The question is which of 10 crystals of space group P4/mmm that contain iron has a density of states near the Fermi level of 0.81 states/eV per atom, within 0.03 states/eV per atom. We calculate the density of states near the Fermi level with PBE in CP2K, one candidate at a time. The crystal structures were relaxed beforehand with PBEsol, a different method from the one used for these values. To guide the choice, the table gives the mean atomic mass of every candidate, which we already have.

```
candidate  mean atomic mass (u)
Fe6AuPt                   90.89
La2AlFeO6                 45.66
Fe2Ni3Ru                  64.81
FePt                     125.46
FePd                      81.13
TaVFe2                    85.90
Fe2PtRu                  101.96
FeNi                      57.27
MnFe3                     55.62
Sr2TaFeO6                 50.80
```

For crystals of space group P4/mmm that contain iron, previous results suggest that the mean atomic mass and the density of states near the Fermi level tend to rise together: a higher mean atomic mass mostly means a higher density of states near the Fermi level. The search makes use of this.

We started with FeNi, which gives 0.59 states/eV per atom. Too low. We therefore moved to a higher mean atomic mass and took Fe2Ni3Ru, with 64.81 u. It yields 0.82 states/eV per atom. With this value inside the tolerance, the search is complete and this crystal is the answer.